Calculations with revTPSS, performed in VASP 6.6.1, were used to establish at which pressure the density of YRh2Si2 (I4/mmm) came to 7.51 g/cm³ within a tolerance of 0.01 g/cm³. No settings other than 0, 2, 4 and 6 GPa could be used for the runs.

The first run, at 0 GPa, gave 7.27 g/cm³.

The current value was too low, and because pressure raises the density, the search turned to the side this implied. At 4 GPa the result was 7.44 g/cm³.

Drawing a straight line through the two most recent results gave an estimate of about 5.6 GPa. At 6 GPa, the nearest setting available, the value was 7.51 g/cm³.

The value was within the tolerance, so the search concluded after three runs.